## Searching crystals of four elements for a target effective hole mass

Here we go through 12 crystals of four elements, calculating the effective hole mass of one at a time with r2SCAN in GPAW, until one reaches 0.580 mₑ within 0.050 mₑ. From earlier calculations, the candidates have the following band gaps.

| candidate | structure | band gap (eV) |
|---|---|---|
| Al3GaSbAs3 | Amm2 | 0.6 |
| HfAl2PbO6 | P4/mmm | 2.5 |
| Be3Cd3SeS5 | P3m1 | 2.1 |
| MgSiSbAs | I2_12_12_1 | 1.0 |
| MgZn8CdSe10 | P3m1 | 1.5 |
| GaIn3Cd2S8 | C2 | 1.4 |
| NaAsCO | R3m | 3.2 |
| Zn2GeSnN4 | Pc | 1.3 |
| BeAl2P2S | P-6m2 | 0.7 |
| MgCdSn2O6 | R3 | 2.4 |
| AlIn3B2N6 | Cm | 1.0 |
| Cd5Te3SeS | Pm | 0.7 |

In earlier results for crystals of four elements, a larger band gap usually came with a larger effective hole mass. The search makes use of this.

The first candidate is Zn2GeSnN4, and its effective hole mass comes out as 0.385 mₑ.

That falls short. A crystal with a larger band gap is next, namely MgZn8CdSe10 at 1.5 eV, giving 0.505 mₑ.

This is too low, so we go to a crystal with a larger band gap: MgCdSn2O6, whose band gap is 2.4 eV. It gives 2.224 mₑ.

We need a lower value, so we choose Be3Cd3SeS5 with its smaller band gap of 2.1 eV. It gives 0.615 mₑ.

This is the crystal we were after, which ends the search after four runs.